We want to know the biaxial strain in the (001) plane at which TiAl2 (Cmmm) has a strain normal to the plane of 1.0 %, to within 0.1 %. The runs below were done with PBEsol in VASP 6.6.1. Calculations are available only at the following settings: -1.5, -0.75, +0.75 and +1.5 %.

We start at +1.5 %, which gives -1.1 %. At this point the result is too low. It is known that a crystal that is stretched in a plane usually gets thinner across it. The search therefore continues with -0.75 %, and the value becomes 0.5 %. A straight line through the last two runs reaches the target at about -1.45 %. The nearest setting available is -1.5 %, which gives 1.1 %. The result lies within the tolerance, and no further runs are needed.